To find which of 15 crystals that contain tin has a minimum optical phonon frequency of 36.4 cm⁻¹ within 2.0 cm⁻¹, I calculated the candidates one by one using the unnamed code at the PBEsol level.

I list below the bulk modulus of the candidates, as known from earlier calculations.

```
candidate           bulk modulus (GPa)
NaGaSnS4 (I-4)                    21.3
Zn2SnS3 (P-3m1)                   82.3
Cu2GeSnO6 (R3)                   193.6
SnSeO4 (Pnma)                     21.7
ThRu2Sn2 (I4/mmm)                140.9
PdPtSn2 (P-3m1)                  133.0
InAg6Sn (P4/mmm)                 101.4
SrCdSn2P4 (I-4)                   46.5
Ba2ZrSnO6 (P4/mmm)               157.7
CuSnSb (Pmn2_1)                   74.9
In3Sn (Cm)                        39.2
Ba2TiSnO6 (Amm2)                 135.4
Sr4TiSnO8 (C2/m)                 128.1
NiCu2Sn (Amm2)                   150.1
MgAg2SnS4 (I-42m)                 60.7
```

In earlier results for crystals that contain tin, those with a higher bulk modulus mostly had a higher minimum optical phonon frequency. I relied on this when choosing the next candidate. I began with Cu2GeSnO6, which gave 127.3 cm⁻¹. This is too high, so I turned to a crystal with a lower bulk modulus: SnSeO4, whose bulk modulus is 21.7 GPa. It gave 12.2 cm⁻¹. From the last two results, a linear estimate pointed to a bulk modulus of about 57.8 GPa. Among the remaining candidates, MgAg2SnS4 was closest, with 60.7 GPa, and its result was 43.7 cm⁻¹. A straight line through the last two results put the target at a bulk modulus of about 51.7 GPa. Of the remaining candidates, SrCdSn2P4 came nearest (46.5 GPa) and gave 46.4 cm⁻¹. Against expectation, SrCdSn2P4 moved the value away from the target, and the bulk modulus is therefore not the whole story. As the result was above the target, the next candidate needed a lower bulk modulus. In3Sn, with 39.2 GPa, gave 34.8 cm⁻¹. This crystal is the one that was sought, and the search ended after five runs.